Using VASP 6.6.1 at the PBEsol level, we searched for the strain along [100] under uniaxial stress giving HfO2 (Pca2_1) an effective hole mass of 1.85 mₑ, within 0.01 mₑ. Calculations can only be run at the following settings: -2, -1, 0, +1 and +2 %.

At 0 % the result is 1.91 mₑ. The value is above the target. With only one point the direction is unclear, so a second run at −2 % was made, giving 1.85 mₑ. With 1.85 mₑ at −2 %, the target of 1.85 mₑ is met after two runs.